The aim of this numerical experiment is to find the biaxial strain in the (010) plane at which the mean nearest-neighbour distance of LiTiCrO4 (Imma) reaches 1.9705 Å, within 0.0008 Å, using rigid-ion Morse calculations in LAMMPS 22 Jul 2025. Runs are available at 0, +0.8, +1.6 and +2.4 % and at no other setting.

We begin at +1.6 %, where the calculation yields 1.9653 Å.

As the current result is too low and stretching a crystal usually moves its atoms apart, the search continues on the side this indicates, with +2.4 %. That run gives 1.9709 Å.

This lies within the tolerance around the target of 1.9705 Å, so the search ends here after two runs.